We look among 15 crystals that contain gallium for one whose band gap equals 1.461 eV to within 0.100 eV. Each candidate in turn receives a TPSS calculation in VASP. For each candidate, the mean nearest-neighbour distance is already known from previous calculations. The table collects these values.

| candidate | structure | mean nearest-neighbour distance (Å) |
|---|---|---|
| Ga2Si2O7 | C2/m | 1.69 |
| LiGaCdPt | F-43m | 2.74 |
| Ga3InAs4 | P3m1 | 2.50 |
| Ga3As2P | Imm2 | 2.41 |
| Ga5InN6 | P3m1 | 1.97 |
| Ga2O3 | C2/m | 1.88 |
| GaN | zinc blende | 1.96 |
| Al2Ga3As5 | I-4m2 | 2.47 |
| Al2Ga3InSb6 | P3m1 | 2.70 |
| Al2GaInP4 | Amm2 | 2.39 |
| AlGaIn2O6 | P-6m2 | 1.97 |
| AlGaIn2Se6 | P-6m2 | 2.59 |
| AlGaIn4Sb6 | Cm | 2.78 |
| LiGaO2 | I4_1/amd | 1.98 |
| GaBPN | P3m1 | 1.78 |

The choice of the next candidate follows a trend seen in earlier results for crystals that contain gallium: a larger mean nearest-neighbour distance mostly comes with a smaller band gap.

The first candidate is Al2Ga3As5, and its band gap comes out as 1.020 eV. Since the result falls short of the target, the next candidate has a smaller mean nearest-neighbour distance. We take Al2GaInP4 (2.39 Å) and find 1.454 eV. Here the result agrees with the target of 1.461 eV, which identifies this crystal as the one sought.